At which biaxial strain in the (10-10) plane does the mean nearest-neighbour distance of K4ZnBiAs (R3m) come to 3.0208 Å, within 0.0007 Å? We answer this with r2SCAN calculations in the unnamed plane-wave code. Runs are available at -1, -0.5, 0, +0.5 and +1 % and at no other setting.

Our first run uses 0 % and returns 3.0192 Å. With the value too low, the study turns to the side that the physics favours, because stretching a crystal usually moves its atoms apart. It runs +0.5 % and obtains 3.0211 Å. The result lies within the tolerance, which ends the search after two runs. From an interpolation between the runs, we estimate that +0.421 % gives exactly 3.0208 Å.